## Selection of a crystal from films with (110) faces that contain arsenic by its ionisation energy

Using PBEsol in GPAW, we compute the ionisation energy of 9 films with (110) faces that contain arsenic one by one until a candidate reaches 4.92 eV within 0.04 eV. The following table collects the mean nearest-neighbour distance of each candidate as obtained in earlier calculations.

```
candidate       crystal structure                     film  mean nearest-neighbour distance (Å)
In5Sb2As3(110)                  –  11 Å, Sb at the surface                                2.639
InAs(110)                       –   9 Å, As at the surface                                2.616
Al7As5P2(110)                   –   14 Å, P at the surface                                2.411
CaYAsS(110)                P4/mmm                    8.5 Å                                2.811
ZnSiAs2(110)                I-42d                    5.9 Å                                2.353
In2SbAs(110)                    –   9 Å, Sb at the surface                                2.647
LiAsSe2(110)                 C2/m                    5.4 Å                                2.446
Al5As2P3(110)                   –  10 Å, As at the surface                                2.362
GaB2As3(110)               Cmc2_1                   10.7 Å                                2.112
```

The choice of candidates follows a trend seen in earlier results for films with (110) faces that contain arsenic. In these, a larger mean nearest-neighbour distance usually comes with a lower ionisation energy.

The search begins with In2SbAs(110), which yields 4.48 eV. Since the result is too low, the next candidate has a smaller mean nearest-neighbour distance. Al7As5P2(110) (2.411 Å) gives 5.41 eV. From a straight line through the two most recent results, the target corresponds to a mean nearest-neighbour distance of about 2.535 Å. The closest remaining crystal is InAs(110) (2.616 Å), with a result of 4.92 eV. The crystal thus meets the target of 4.92 eV, and no further candidate is needed.